Searching films with (010) faces that contain oxygen for a target electron affinity

Among 10 films with (010) faces that contain oxygen, the search looks for an electron affinity of 5.35 eV, within 0.20 eV. Each candidate receives its own calculation with r2SCAN in VASP 6.6.1. The geometries rest on a prior relaxation with PBEsol, a different method from the one used for the values.

Each candidate already has a calculated band gap from earlier work, listed here:

| candidate | crystal structure | film | band gap (eV) |
|---|---|---|---|
| KClO3(010) | – | 11 Å, O at the surface | 5.66 |
| ScAl2InO6(010) | P2_1/c | 7.7 Å | 3.01 |
| LaCO(010) | C2/m | 7.9 Å | 3.18 |
| Al2SiGeO7(010) | Cm | 3.9 Å | 1.78 |
| TiO2(010) | Pbca | 13.8 Å | 2.69 |
| K3Se2Cl3O7(010) | – | 8 Å, Se at the surface | 2.70 |
| LaY2ScO6(010) | – | 8 Å, Sc at the surface | 3.30 |
| La3YO6(010) | Cm | 5.8 Å | 3.03 |
| La3B3S2O7(010) | – | 8 Å, S at the surface | 2.30 |
| TaVO5(010) | P2_1/m | 9.3 Å | 1.43 |

For films with (010) faces that contain oxygen, earlier results link a larger band gap to a smaller electron affinity in most cases. The choice of the next candidate follows this trend. The first result, for LaCO(010), is 1.54 eV. The value is too low, so TaVO5(010), with a smaller band gap of 1.43 eV, comes next and gives 5.21 eV. The crystal therefore fits the target, which ends the search.